## Searching crystals of four elements for a given minimum direct gap

Which of 13 crystals of four elements has a minimum direct gap of 1.0 eV? A deviation of up to 0.1 eV is accepted. The minimum direct gap is computed with PBEsol in Quantum ESPRESSO, for one crystal after another. The table below gives the known mean nearest-neighbour distance of each candidate. The values are taken from earlier calculations.

| candidate | structure | mean nearest-neighbour distance (Å) |
|---|---|---|
| Al3InAs3P | Pm | 2.44 |
| Al4SbAsP2 | Cm | 2.41 |
| ZrHf2SiO8 | Cmmm | 1.92 |
| MgZn2CdTe4 | Pm | 2.67 |
| SrZnAsF | P4/nmm | 2.51 |
| Al2GaIn3N6 | P31m | 1.96 |
| Li6PBrO5 | F-43m | 1.86 |
| SrBiClO2 | Cmcm | 2.46 |
| BaCaTi2O6 | Fm-3m | 2.12 |
| NaV4SbO12 | P-1 | 1.77 |
| KLaZr2O6 | P4/mmm | 2.22 |
| MgZnCdTe3 | P6_3mc | 2.71 |
| SrC2S2N2 | C2/c | 1.52 |

Among crystals of four elements, a larger mean nearest-neighbour distance mostly goes with a smaller minimum direct gap. The search uses this to choose the next candidate.

1. The first candidate is Li6PBrO5. Its minimum direct gap comes out as 5.3 eV.
2. The value exceeds the target. A crystal with a larger mean nearest-neighbour distance is chosen next: MgZnCdTe3, at 2.71 Å. It gives 1.0 eV.

The sought crystal has been found. No further candidates are checked.